At which pressure does the elastic constant C11 of YS (rock salt) reach 267.31 GPa, within 1.00 GPa? This was determined with PBEsol calculations in Quantum ESPRESSO 7.5. Runs are restricted to 0, 0.5, 1 and 1.5 GPa.

At 0 GPa, the initial value is 264.01 GPa. Here the opening run sat at a limit of the range and came out too low. The search therefore turns to the remaining side, where 0.5 GPa gives 269.69 GPa. Between the adjacent settings 0 GPa and 0.5 GPa the results enclose 267.31 GPa without either lying within the tolerance. A linear estimate between them gives about 0.29 GPa. The closest of the computed results is 269.69 GPa, obtained for 0.5 GPa.